At which biaxial strain in the (001) plane does the strain normal to the plane of SiGeO4 (I4_1md) reach 1.8 %, give or take 0.2 %? Calculations with BEEF-vdW in VASP 6.6.1 can answer that. The choice is limited to the settings that can actually be calculated, namely -3, -1.5, +1.5 and +3 %.

We start at +3 % and get -1.4 %. With the current value too low, we can use a simple physical fact. A crystal that is stretched in a plane usually gets thinner across it. Following this, the search moves to +1.5 % and obtains -0.8 %. That step went the right way but not far enough, so the next run is at -1.5 %, further on. It gives 0.9 %. On a straight line through the last two points, the target sits at about -3.1 %. The closest setting available is -3 %, with a result of 1.8 %. That is within the tolerance, so the search ends here after four runs.